The task is to find, among 14 crystals of space group Imm2, a crystal whose band gap is 6.15 eV within 0.20 eV. Each candidate is calculated in turn with G0W0@PBE, using VASP 6.6.1. The geometries are those obtained by relaxing each crystal with PBEsol.

The mean atomic mass of each candidate is already known and is listed below.

```
candidate  mean atomic mass (u)
Na2LiN3O6                    16
YScGaN3                      41
CsInP2S6                     50
KNO2                         21
LaScAl2O6                    33
NaNO2                        17
Al3As2P                      44
Al2InAs3                     66
B3P2N                        18
ScAlInN3                     38
LiNO2                        13
Al3SbAsP                     51
AgNO2                        38
ScAl2InO6                    31
```

The choice of candidate rests on a trend from earlier results for crystals of space group Imm2. Those with a higher mean atomic mass mostly show a smaller band gap.

Starting with Al2InAs3, the band gap comes out as 1.89 eV. The value falls short of the target. A crystal with a lower mean atomic mass is next, LaScAl2O6 with 33 u, and it gives 6.03 eV. Its value matches the target of 6.15 eV within the tolerance, so this is the crystal we were looking for.